### Finding the share of Zn replaced by Mg that gives Zn3Al2Si3N8 (Pm) a wanted density

At which share of Zn replaced by Mg does the density of Zn3Al2Si3N8 (Pm) reach 3.70 g/cm³, within 0.07 g/cm³? We answer this with LDA calculations in CP2K. The choice is limited to 0, 33.3, 66.7 and 100 %, the only settings at which runs can be made.

The search begins at 0 %, which gives 4.59 g/cm³. The first result, taken at an end of the range, was too high. That leaves settings on one side only, so we go on with 66.7 %, which yields 3.67 g/cm³. That is close enough to 3.70 g/cm³, so we stop.